**A search among crystals of space group P-3m1 that contain selenium for a chosen volume per atom**

Which of 13 crystals of space group P-3m1 that contain selenium has a volume per atom of 19.679 Å³, within 0.300 Å³? The volume per atom is calculated for one candidate at a time, with PBEsol in VASP 6.6.1.

For every candidate, the mean atomic mass is known in advance:

| candidate | mean atomic mass (u) |
|---|---|
| Ge3Se2S | 68 |
| Zn3TeSe2 | 80 |
| Cd2TeSe | 108 |
| Pr2SeO2 | 79 |
| Zr2HfSe6 | 93 |
| Hg3Te2Se | 156 |
| CrFeSe2 | 66 |
| Zn3Te2Se | 88 |
| NaCu4Se4 | 66 |
| ZnPb2SeS2 | 104 |
| Ba3CaRu2Se9 | 91 |
| Cd3Te2Se | 112 |
| Zn3Se2S | 64 |

A rule from earlier results applies to crystals of space group P-3m1 that contain selenium. Those with a higher mean atomic mass mostly have a larger volume per atom. So the mean atomic mass guides the choice.

We start with ZnPb2SeS2. The result is 22.906 Å³.

The value is above the target. Next is Pr2SeO2, with a lower mean atomic mass of 79 u. It gives 18.383 Å³.

The linear estimate is a mean atomic mass of about 86 u. Nearest among the rest is Zn3Te2Se, with 88 u. Its result is 21.214 Å³.

A straight line through the last two results puts the target at a mean atomic mass of about 83 u. Of those left, Zn3TeSe2 comes nearest, at 80 u. It gives 19.754 Å³.

That is close enough to 19.679 Å³. The search ends after four runs.